We search 9 crystals of two elements for one with a band gap of 7.20 eV. A deviation of up to 0.10 eV is accepted. Each candidate is calculated in turn with r2SCAN+rVV10 in the unnamed plane-wave code.

The table below gives the shortest interatomic distance for each candidate. These values come from earlier calculations.

| candidate | structure | shortest distance (Å) |
|---|---|---|
| SnO | litharge | 2.216 |
| CrCl3 | C2/m | 2.344 |
| SnS | GeS type | 2.636 |
| SnO | Cmce | 2.136 |
| TiTe2 | CdI2 type | 2.765 |
| MoS2 | 3R-MoS2 type | 2.403 |
| CrI3 | BiI3 type | 2.728 |
| SiO2 | CdI2 type | 1.787 |
| Tl2S | P-3m1 | 2.914 |

We use a rule from earlier results for crystals of two elements. In these crystals, the band gap mostly falls as the shortest interatomic distance rises. So a larger shortest interatomic distance points to a smaller band gap.

First, TiTe2 is calculated. Its band gap is 0.00 eV. The value lies below the target. So the next candidate should have a smaller shortest interatomic distance. We take SiO2, whose shortest interatomic distance is 1.787 Å. The result is 7.21 eV. The value meets the target of 7.20 eV. The search ends with this crystal.